### Identifying a crystal with the required density of states near the Fermi level among crystals of two elements

This section describes a search among 13 crystals of two elements for one whose density of states near the Fermi level equals 0.400 states/eV per atom, within 0.020 states/eV per atom. Each candidate is calculated individually with PBE+D3 in Quantum ESPRESSO. For all candidates, the mean atomic mass is available in advance. The values are as follows.

```
candidate             mean atomic mass (u)
InBi (rock salt)                     161.9
CdO (rock salt)                       64.2
SiC (rock salt)                       20.0
Zn3P2 (Pn-3m)                         51.6
ZnAl (WC type)                        46.2
LaI2 (I4/mmm)                        130.9
LuSi2 (P6/mmm)                        77.0
AgBi2 (P6/mmm)                       175.3
Mg2Sn (antifluorite)                  55.8
Cu3Au (Cu3Au type)                    96.9
Sn5C3 (P-43m)                         78.7
LiAl3 (Cu3Au type)                    22.0
BiI2 (I4/mmm)                        154.3
```

Previous calculations on crystals of two elements show a tendency for the density of states near the Fermi level to be higher when the mean atomic mass is higher. This tendency informs the choice of the next candidate. Starting with CdO, the result obtained is 0.040 states/eV per atom. Since the result falls short of the target, the next candidate should have a higher mean atomic mass. BiI2, at 154.3 u, is selected and yields 0.616 states/eV per atom. From the last two results, a linear estimate indicates a mean atomic mass of approximately 120.5 u. The next candidate is therefore LaI2 (130.9 u), with the result 0.394 states/eV per atom. With this result the search is complete after three runs. The crystal matches 0.400 states/eV per atom within the tolerance.